The volume per atom of Al (fcc) should come to 16.013 Å³, within 0.010 Å³. The question is which strain along [111] under uniaxial stress achieves this. Runs with PBEsol in Quantum ESPRESSO 7.5 are used to find out. Settings are fixed in advance. They are -2, -1, 0, +1 and +2 %, and runs are possible at these only.

The search starts at 0 %. The result is 16.146 Å³.

The value so far is too high. It is known that stretching a crystal usually gives it more volume. The next setting is therefore -1 %. It gives 16.080 Å³.

The last two runs define a straight line. It meets the target near -2.0 %. The run is made at -2 %, the nearest setting, and gives 16.014 Å³.

This is within the tolerance. The search ends.